Which of the 10 crystals that contain scandium has a mean nearest-neighbour distance of 2.22 Å, within 0.03 Å? We calculate the mean nearest-neighbour distance of one candidate after another with PBEsol in the unnamed plane-wave code.

The mean atomic mass is already known for every candidate and is listed below:

| candidate | structure | mean atomic mass (u) |
|---|---|---|
| LiScO2 | P6_3/mmc | 21.0 |
| ScZnNi | Cmcm | 56.3 |
| ScZn2Ge | P4/mmm | 62.1 |
| Sc4GaN5 | I4/m | 32.0 |
| Sc4In3N7 | C2/m | 44.5 |
| YSc2In3N6 | I4mm | 50.6 |
| Sc5As4Se | I4/m | 60.3 |
| ScSi2 | Cmcm | 33.7 |
| LaScAl2O6 | P4/nbm | 33.4 |
| Y3Sc2InN6 | P3m1 | 46.3 |

Earlier results for crystals that contain scandium show that those with a higher mean atomic mass mostly have a larger mean nearest-neighbour distance, and we use this to guide the choice of the next candidate.

1. ScZn2Ge is calculated first, and its mean nearest-neighbour distance is 2.77 Å.
2. The value is too high. A lower mean atomic mass should help, so we take ScSi2, whose mean atomic mass is 33.7 u, and obtain 2.57 Å.
3. That is too high, so the next candidate should have a lower mean atomic mass: LiScO2, with 21.0 u, which gives 1.85 Å.
4. The linear estimate from the last two results is a mean atomic mass of roughly 27.5 u. Among those left, Sc4GaN5, at 32.0 u, is nearest, and its calculation gives 2.20 Å.

We have therefore found the crystal in question and can stop here.